### Screening crystals of the NiAs type by their lattice parameter a

Which of these 9 crystals of the NiAs type has a lattice parameter a of 4.05 Å, within 0.03 Å? The lattice parameter a is calculated for one candidate at a time with LDA in Quantum ESPRESSO.

The mean atomic mass of every candidate is already known and listed below.

```
candidate  mean atomic mass (u)
AlRh                         65
PdSb                        114
HgTe                        164
FeAs                         65
CuSn                         91
ZrS                          62
SiGe                         50
CoSi                         44
GaSi                         49
```

Among crystals of the NiAs type, a higher mean atomic mass has mostly gone with a larger lattice parameter a in earlier results. That guides the choice here.

1. We start with FeAs and get 3.53 Å.
2. The last result sits below the target. Next comes PdSb, with its higher mean atomic mass of 114 u, and it gives 4.06 Å.

That fits the target of 4.05 Å. The crystal is found after two runs.